Screening sulfur-doped crystals by change in volume per atom

Which of 9 sulfur-doped crystals has a change in volume per atom of 2.8 %, to within 0.2 %? We calculate the change in volume per atom one candidate at a time with PBEsol in VASP. Earlier calculations give the distance to the site's neighbours for every candidate, as listed here.

```
candidate   crystal structure                                                               defect  mean distance to neighbours (Å)
Y2GaN3                   P3m1                                            S-doped, cell of 24 atoms                            2.664
CdHg2Te2Se               P3m1                                            S-doped, cell of 24 atoms                            2.613
Ti8CN3                  P-4m2                                            S-doped, cell of 24 atoms                            2.238
Ca3PCl3                 Pm-3m                                            S-doped, cell of 28 atoms                            2.838
Ga2AsN                   P3m1                                            S-doped, cell of 32 atoms                            2.459
AlCuO2               P6_3/mmc                                            S-doped, cell of 32 atoms                            2.159
MnN               zinc blende                                            S-doped, cell of 32 atoms                            2.182
TiN                    I4/mmm  S-doped, −0.75% biaxial strain in the (001) plane, cell of 32 atoms                            2.280
TiTa2C3                 P-3m1                                            S-doped, cell of 24 atoms                            2.423
```

In earlier results for sulfur-doped crystals, a larger distance to the site's neighbours usually came with a smaller change in volume per atom. The search makes use of this.

Our first choice is S-doped CdHg2Te2Se, with a result of -1.0 %. We need a higher value, so we choose S-doped Ti8CN3 with its smaller distance to the site's neighbours of 2.238 Å. It gives 4.4 %. Linear estimation from the last two results points to a distance to the site's neighbours of about 2.349 Å. Next is S-doped TiN, closest at 2.280 Å, giving 1.7 %. The search ends here without a match. Going by the results so far and the rule that guided the search, the crystal we want should have a distance to the site's neighbours between 2.238 Å and 2.280 Å, but none of the candidates we have not yet tried falls in that range. The closest result was that of S-doped TiN, at 1.7 %.